### Finding the biaxial strain in the (0001) plane at which Ga7Te10 (R32) reaches a given density

This search looked for the biaxial strain in the (0001) plane that brought the density of Ga7Te10 (R32) to 5.428 g/cm³, with a tolerance of 0.020 g/cm³, using PET-MAD-S 1.6 in UPET. The set of settings at which runs could be made was restricted to -2, -1, 0, +1 and +2 %.

The search began at 0 %, which gave 5.333 g/cm³. The run left the value too low. As stretching a crystal usually lowers its density, the setting was moved to -2 %, and the result was 5.510 g/cm³. The last two runs, joined by a straight line, pointed to about -1.1 %. At -1 %, the closest available setting, the result was 5.421 g/cm³. The tolerance was met at this point, and the search ended.